### Dependence of the lattice parameter c of Cu3AsP (P-6m2) on pressure

For Cu3AsP (P-6m2), the pressure is adjusted until the calculated lattice parameter c lies within 0.006 Å of 6.637 Å. All runs use PBEsol in GPAW. Runs can be performed at 0, 2, 4 and 8 GPa, and at no other setting.

A first calculation at 0 GPa returns 6.758 Å.

The setting 4 GPa is chosen next, since the value so far is too high and pressure usually shortens the lattice parameters. The calculation at 4 GPa gives 6.692 Å.

A straight line through the two most recent runs puts the target at roughly 7.3 GPa. The next run uses 8 GPa, the closest possible setting, and yields 6.635 Å.

The tolerance is met, and no further runs are needed. The search took three runs.